Aim: find among 10 crystals that contain aluminium one whose band gap is 1.2 eV, within 0.1 eV. Candidates are run one by one with PBE in SIESTA. These runs used structures relaxed previously with PBEsol.

Known values of mean atomic mass for all candidates:

| candidate | structure | mean atomic mass (u) |
|---|---|---|
| Al2O3 | Pbcn | 20.4 |
| Sc2AlInN4 | R-3m | 36.0 |
| GaAlN2 | Pmc2_1 | 31.2 |
| Al2InSb2As | Imm2 | 81.2 |
| AlGaIn2N4 | I-4 | 47.8 |
| YSc2Al3N6 | Cm | 28.7 |
| ScAl2GaN4 | P3m1 | 28.1 |
| Al4FeHgSe8 | F-43m | 71.2 |
| Al2Cu2Au3Pd2 | P3m1 | 109.4 |
| AlH3 | R-3c | 7.5 |

For crystals that contain aluminium, earlier data show a smaller band gap mostly accompanying a higher mean atomic mass. That trend informs which candidate comes next.

We begin with GaAlN2. Its band gap is calculated as 3.1 eV.

Too high. Moving to a higher mean atomic mass, we try Al4FeHgSe8 (71.2 u), which gives 0.0 eV.

The last two results, joined by a straight line, point to a mean atomic mass of about 55.7 u. Running AlGaIn2N4 (47.8 u), the nearest remaining, gives 1.2 eV.

That matches the target of 1.2 eV. Search closed after three runs.